For 10 crystals that contain selenium, r2SCAN calculations in GPAW determine the band gap one crystal at a time until one matches 2.18 eV within 0.09 eV.

Earlier calculations supply these values of the formation energy for the candidates:

```
candidate    structure  formation energy (eV/atom)
SnSe         rock salt                     -0.4070
ZnCd3Te3Se        Amm2                     -0.6075
Mg4Te2SeS         P3m1                     -1.2719
NaAgSe          P4/mmm                     -0.6579
Mg2SeS            C2/c                     -1.5714
Cs2SeBr6         Fm-3m                     -1.2273
Al3GaCd2Se8         C2                     -0.9176
CsLuSe2           R-3m                     -1.9557
Hg3Te2Se        C222_1                     -0.2412
VCu3Se4          I-42m                     -0.4385
```

This trend holds for crystals that contain selenium in earlier results: as the formation energy gets higher, the band gap mostly gets smaller. It guides which candidate comes next.

The search begins with Mg4Te2SeS, which gives 2.34 eV. That is too high, so the next candidate has a higher formation energy: Cs2SeBr6, at -1.2273 eV/atom. It gives 2.09 eV. This crystal meets the target, and the search ends.